Here we search for the pressure that gives Tc (hcp) a density of states near the Fermi level of 0.983 states/eV per atom, to within 0.004 states/eV per atom. The calculations are done with PBE, using SIESTA. To answer this, we work with a short list of settings: 0, 5, 10 and 20 GPa. No other settings can be used for the runs.

As a starting point we choose 0 GPa, and the calculation gives 1.071 states/eV per atom. With 10 GPa, the next run gives 1.022 states/eV per atom. We chose this setting because the first run, made at one end of the range, gave a value that was too high, which leaves only the settings on one side. A straight line through the last two runs reaches the target at about 18.0 GPa. The nearest setting available is 20 GPa, and it gives 0.984 states/eV per atom. Because this is within the tolerance, the search is finished after three runs.

Here is a summary of each run in this example, in the same order as they were carried out.

| pressure (GPa) | DOS within 0.2 eV of the Fermi level (states/eV per atom) |
|---|---|
| 0 | 1.071 |
| 10 | 1.022 |
| 20 | 0.984 |